The task is to pick, from 9 crystals with the Heusler structure that contain antimony, one with an elastic constant C11 of 157.69 GPa, allowing 4.00 GPa either way. The elastic constant C11 of each candidate is calculated with PBEsol in Quantum ESPRESSO 7.5, one at a time. For each candidate, the formation energy is known from previous calculations. These values are collected here.

\begin{tabular}{lr}
\hline
candidate & formation energy (eV/atom) \\
\hline
NaLi2Sb & -0.5929 \\
FeNi2Sb & 0.0171 \\
NaAg2Sb & -0.0972 \\
NaAu2Sb & -0.1465 \\
MnNi2Sb & -0.0991 \\
Ca2AgSb & -0.7007 \\
MgNi2Sb & -0.2389 \\
Mg2AgSb & -0.1520 \\
Li2CuSb & -0.2775 \\
\hline
\end{tabular}

Our choice was guided by earlier results for crystals with the Heusler structure that contain antimony, which show that those with a higher formation energy mostly also have a higher elastic constant C11. Our first choice is Ca2AgSb, with a calculated elastic constant C11 of 81.79 GPa. That is too low. The next candidate should have a higher formation energy, so we choose MgNi2Sb, with −0.2389 eV/atom, and obtain 157.01 GPa. So this is the crystal that was sought, and the search ends at this point.